Progress report: searching crystals that contain phosphorus for a given minimum direct gap

The task is to find, among 9 crystals that contain phosphorus, a crystal whose minimum direct gap is 1.47 eV to within 0.20 eV. Each candidate is calculated separately using GPAW with revPBE. The starting point was a set of structures relaxed earlier with PBEsol. The following table lists the known mean atomic mass for each candidate.

```
candidate   structure  mean atomic mass (u)
Al3Ga2AsP4         Cm                 41.92
Ga5InP6            Cm                 54.11
LiHgPO4          Pnma                 43.21
NaZnP          P4/nmm                 39.78
Ga2In2As3P       P3m1                 78.10
AlPO4             I-4                 20.33
SiP2O7         P2_1/c                 20.20
MgSiP2          I-42d                 28.58
SiP2O7         P6_3/m                 20.20
```

To choose the next candidate, I relied on earlier results for crystals that contain phosphorus: in these, a higher mean atomic mass mostly comes with a smaller minimum direct gap.

The first candidate is SiP2O7 (P2_1/c), with a minimum direct gap of 5.38 eV. Above target, so the next candidate is Ga5InP6, with a higher mean atomic mass of 54.11 u. It gives 1.56 eV. The calculation for Ga5InP6 gives 1.56 eV, which meets the target. I needed two runs.